Our aim is to find the biaxial strain in the (001) plane at which AuSn8Sb (C222) has a mean nearest-neighbour distance of 2.907 Å, within 0.001 Å. To this end we carry out a series of PET-OMAD-S calculations in UPET. The only settings at which we can run the calculation are 0, +0.75, +1.5 and +2.25 %.

The search opens with a run at 0 %, which gives 2.902 Å.

We know that stretching a crystal usually moves its atoms apart. With the current value too low, this points us toward +1.5 %, and the run there gives 2.913 Å.

If we draw a straight line through the last two results, it meets the target at roughly +0.68 %. We therefore run at +0.75 %, the closest setting available, and obtain 2.907 Å.

Since this is within the tolerance of the target, the search ends at this point.